A mean nearest-neighbour distance of 2.3329 Å, within 0.0200 Å, is wanted from one of 13 crystals with the zinc-blende structure. Calculations with vdW-DF-cx in SIESTA 5.4.2 test the candidates one after another.

As a guide, here is the known mean atomic mass of every candidate.

```
candidate,mean atomic mass (u)
GaS,51
GeSn,96
InSe,97
MgSe,52
CdSe,96
GaSb,96
HgSe,140
GePb,140
TiGe,60
ZnS,49
ZnSe,72
GaAs,72
SnC,65
```

Earlier results on crystals with the zinc-blende structure show mean atomic mass and mean nearest-neighbour distance rising together in most cases. So a higher mean atomic mass points to a larger mean nearest-neighbour distance.

The first calculation, for TiGe, gives a mean nearest-neighbour distance of 2.5156 Å.

We need to come down, so we choose ZnS, whose mean atomic mass is lower, at 49 u. This gives 2.3272 Å.

The target was 2.3329 Å, and this crystal meets it. We stop after two runs.